Which of 12 crystals that contain zirconium has a formation energy of -0.80 eV/atom, to within 0.10 eV/atom? To answer this, the formation energy is calculated candidate by candidate with PBEsol, using Quantum ESPRESSO. Values of the mean nearest-neighbour distance from earlier calculations are available for all candidates and are listed below.

```
candidate    structure  mean nearest-neighbour distance (Å)
ZrVC2             R-3m                               2.1623
ZrHfTiNbSi4         Pm                               2.5235
Zr3Nb3Hg2         P321                               2.7361
ZrCuGe2         P4/nmm                               2.5892
ZrHfO4            Cmmm                               2.0863
ZrHfSiGe          Pmm2                               2.7159
ZrSiO4            Cmmm                               1.8519
ZrVCN             P3m1                               2.1531
Zr2HfAl3Ni3       Amm2                               2.5509
Zr3NbO8           R-3m                               2.1667
Zr2Hf2TiN5        R-3m                               2.2196
ZrCoN2            R-3m                               2.1228
```

The choice of candidate follows a trend seen in earlier results for crystals that contain zirconium: where the mean nearest-neighbour distance is larger, the formation energy is mostly higher as well. The first candidate is ZrHfSiGe, for which the formation energy comes out as -0.59 eV/atom. Since the result lies above the target, we turn to a crystal with a smaller mean nearest-neighbour distance, namely ZrCuGe2 at 2.5892 Å. It gives -0.57 eV/atom. The result for ZrCuGe2 moved away from the target, contrary to the rule of thumb, so the mean nearest-neighbour distance is evidently not the only factor. The search continues nonetheless. To bring the value down toward the target, a crystal with a smaller mean nearest-neighbour distance is chosen next: Zr2HfAl3Ni3, at 2.5509 Å, which gives -0.66 eV/atom. This is too high, so the next candidate should have a smaller mean nearest-neighbour distance. We choose Zr2Hf2TiN5, whose mean nearest-neighbour distance is 2.2196 Å, and obtain -1.95 eV/atom. From the last two results on a straight line, the target lies at about 2.5149 Å in mean nearest-neighbour distance. The run on ZrHfTiNbSi4 (2.5235 Å) gives -0.85 eV/atom. That agrees with the target of -0.80 eV/atom closely enough, so this is the crystal in question, and the search stops.